The biaxial strain in the (001) plane is varied for V2Al (P4_2/mnm). The aim is a density of 5.201 g/cm³, with a tolerance of 0.010 g/cm³. UPET computes each run with PET-OMat-S. The available settings are -3.6, -2.4, -1.2 and 0 %. No others can be used.

At 0 %, the first run yields 5.085 g/cm³. The value so far is too low. We know that stretching a crystal usually lowers its density. The next setting is therefore -1.2 %. It gives 5.141 g/cm³. A straight line through the last two runs reaches the target at about -2.5 %. The nearest available setting is -2.4 %. It gives 5.206 g/cm³. The target of 5.201 g/cm³ is met within the tolerance. The search stops here.